In this section I look for the biaxial strain in the (001) plane that brings the mean nearest-neighbour distance of HfVSiGe (Pmm2) to 2.663 Å, within 0.002 Å, with calculations done in Quantum ESPRESSO at the PBEsol level. Only the settings 0, +1.2, +2.4 and +3.6 % were available for the runs.

Starting at 0 %, the calculation returns 2.617 Å. Physics gives a clear hint here: stretching a crystal usually moves its atoms apart. With the value too low, the next setting to try was +1.2 %, and it produced 2.632 Å. The last two runs give a straight line that meets the target at roughly +3.7 %, and the run at the closest available setting, +3.6 %, gives 2.664 Å. As this falls within the allowed deviation from 2.663 Å, the search stopped here, having taken three runs in total.